The aim is to find, among 11 crystals that contain carbon, one whose elastic constant C11 is 470.9 GPa within 9.0 GPa. Candidates are done one at a time, with SevenNet-l3i5 in SevenNet. The table below gives the formation energy of each candidate, taken from earlier calculations.

```
candidate   structure  formation energy (eV/atom)
Zn2Si2C3          R3m                       0.377
Hf2TiC3         P-3m1                      -0.943
HfMoSiC           R3m                      -0.545
HfTaNbC3         I4mm                      -0.742
ZrMo3CN3         P3m1                      -0.548
SiC          wurtzite                      -0.267
Ca2Sc2As2C      P-6m2                      -0.654
HfWC             P3m1                      -0.401
Hf3TiC4          R-3m                      -0.955
Ta8C5            R-3m                      -0.599
ZrTiC2         P4/nmm                      -0.804
```

Earlier results for crystals that contain carbon show that a higher formation energy mostly goes with a lower elastic constant C11. This guides the choice among the candidates. The first calculation, for ZrTiC2, gives 429.4 GPa. The value is too low. So the next pick is Hf2TiC3, whose formation energy is lower, at -0.943 eV/atom. It gives 477.1 GPa. Its value meets the target of 470.9 GPa. This is the crystal that was looked for.